The question is this. At what pressure does the lattice parameter a of LaScAl2O6 (P4/mmm) reach 3.713 Å, within 0.002 Å? We answer it with CHGNet 0.3.0 calculations in the chgnet package. The available settings are 0, 3, 6 and 9 GPa. No others can be run.

We start at 0 GPa. The result is 3.730 Å.

The result so far is too high. Physics gives a guide here: pressure usually shortens the lattice parameters. Following it, we choose 3 GPa and obtain 3.714 Å.

That lies within the tolerance. The search is complete after two runs.